**Finding a target effective hole mass in crystals that contain aluminium**

We search 11 crystals that contain aluminium for one with an effective hole mass of 0.708 mₑ, within 0.100 mₑ. Each candidate is calculated separately with PBE in CP2K. Geometries were taken from an earlier relaxation with PBEsol.

Here is the band gap of each candidate, taken from earlier calculations.

| candidate | structure | band gap (eV) |
|---|---|---|
| Al2In3SbAs4 | Cm | 0.4 |
| AlGa5N6 | Cm | 2.2 |
| Sc5AlN6 | Cm | 0.7 |
| Al2SnO5 | Pnma | 2.7 |
| ScAlO3 | R32 | 4.4 |
| Al2In5As6P | Imm2 | 0.3 |
| BaHfAl2O6 | R32 | 3.3 |
| Y2Al2Ga3N7 | R3m | 0.9 |
| Lu3AlO6 | R-3 | 4.5 |
| Al3InO6 | Cm | 3.2 |
| YAlO3 | R-3c | 5.1 |

In crystals that contain aluminium, a larger effective hole mass mostly goes with a larger band gap, according to earlier results. This guides the search.

For Sc5AlN6, the first candidate, the effective hole mass is 0.371 mₑ. Too low. Next is Y2Al2Ga3N7, whose band gap is larger, at 0.9 eV. The result is 0.710 mₑ. This crystal is the one we were looking for.